We want the volume per atom of TiAl (WC type) to come to 16.37 Å³, give or take 0.04 Å³, and we look for the biaxial strain in the (0001) plane that does this. Each run is a PET-OMat-S calculation in UPET. Only -1, 0, +1 and +2 % can be chosen as settings for a run.

The starting run at +1 % comes out at 16.86 Å³. The current value is too high, and since stretching a crystal usually gives it more volume, we choose 0 % for the next run. It yields 16.62 Å³. From the last two runs, a straight line suggests -1.0 %. We take the nearest available setting, -1 %, and obtain 16.37 Å³. Since this lies within the tolerance, we stop here.